We search 12 crystals that contain copper for one whose shear modulus equals 36.1 GPa within 2.0 GPa. Each candidate in turn gets a calculation with PET-OMat-S in UPET 0.3.1.

Earlier calculations provide the following values of the volume per atom for the candidates.

| candidate | volume per atom (Å³) |
|---|---|
| Fe2CoCu (I4/mmm) | 11.5 |
| Nb2CoCu (Pm) | 14.7 |
| TiCu2Au (P4/mmm) | 14.6 |
| VNiCu (Imm2) | 11.8 |
| AlCuAg (I4mm) | 14.7 |
| Cu2Pb (I4/mmm) | 17.8 |
| CuAg2Sn (Pmn2_1) | 17.8 |
| Hf2AlCu (P4/mmm) | 17.7 |
| TiCu (CsCl type) | 14.6 |
| CoCu2Ag (P4/mmm) | 13.1 |
| InCuTeS (I2_12_12_1) | 26.2 |
| CuAg3Au2Sn2 (Amm2) | 18.7 |

Earlier results for crystals that contain copper show that those with a larger volume per atom mostly have a lower shear modulus, and this guides the choice of the next candidate. We begin with AlCuAg and obtain 29.0 GPa. This is too low, so the next candidate has a smaller volume per atom: TiCu2Au, with 14.6 Å³. It gives 35.3 GPa. That matches the target of 36.1 GPa, and the search stops after two runs.